Among 14 crystals that contain selenium, a crystal with an elastic constant C11 of 74 GPa, within 3 GPa, is sought. Each elastic constant C11 comes from a MACE-MPA-0 calculation in MACE, done one candidate after another.

For the candidates, earlier calculations provide the volume per atom listed here.

| candidate | volume per atom (Å³) |
|---|---|
| Y2Te2Se (P-6m2) | 36.615 |
| Ca4Te3Se (P-4m2) | 37.687 |
| InPbSe2 (P4/mmm) | 28.140 |
| Mg5Se2S3 (R3m) | 24.853 |
| Mg8Hg4TeSe4S7 (P3m1) | 26.621 |
| Zn5CdSe4S2 (R3) | 23.523 |
| YTlSeS (R3m) | 28.341 |
| Sn3SeS2 (P-3m1) | 26.002 |
| Zr3TiSe8 (P-43m) | 23.827 |
| La2CuP2Se (P-6m2) | 30.851 |
| BeSnSe2 (R-3m) | 20.397 |
| Rb2SeBr6 (Fm-3m) | 35.905 |
| Mg2TiGeSe6 (R3) | 23.252 |
| AlInSe3 (R3c) | 23.374 |

The choice is guided by earlier results for crystals that contain selenium: those with a larger volume per atom mostly have a lower elastic constant C11.

For the first candidate, Rb2SeBr6, the result is 16 GPa. Since the result is too low, Zr3TiSe8 is chosen for its smaller volume per atom (23.827 Å³). It gives 122 GPa. From a linear estimate through the last two results, the target lies near a volume per atom of 29.296 Å³. The closest remaining candidate is YTlSeS, at 28.341 Å³, giving 71 GPa. This matches the target of 74 GPa within the tolerance, and after three runs the crystal sought has been found.